### Minimum direct gap of AlGa7P8 (P3m1) as a function of biaxial strain in the (0001) plane

For AlGa7P8 (P3m1), the biaxial strain in the (0001) plane is varied until the minimum direct gap is within 0.030 eV of 2.766 eV. All runs use HSE06@PBE in GPAW. All structures had been relaxed beforehand using PBEsol. Runs exist for -3, -2, -1 and 0 % only. Other settings are not covered.

The search starts at 0 %, which gives 2.232 eV. −1 % is run second. The first run used an extreme setting and gave too low a value, which leaves only settings on one side. The value for −1 % is 2.424 eV. Fitting a straight line to the last two results puts the target near −2.8 %. The run at −3 %, the closest available setting, gives 2.766 eV. This value meets the target within the tolerance, and the search is finished after three runs.